The question for AuSbSeS (Amm2) is this: at which pressure does its volume per atom come to 20.685 Å³, within 0.030 Å³? Calculations with PBEsol in VASP will tell us. The calculations, however, can be carried out only at 0, 0.5, 1 and 2 GPa, so any answer has to come from among these settings.

At 0 GPa, the first calculation gives a value of 21.235 Å³. To correct a value that is too high, we use the fact that pressure lowers the volume per atom. It points to 1 GPa as the next setting, for which we find 20.939 Å³.

A linear estimate from the last two runs places the target near 1.86 GPa. The nearest setting we can use is 2 GPa, and there the calculation gives 20.667 Å³. This meets the target of 20.685 Å³ within the tolerance, which brings the search to an end.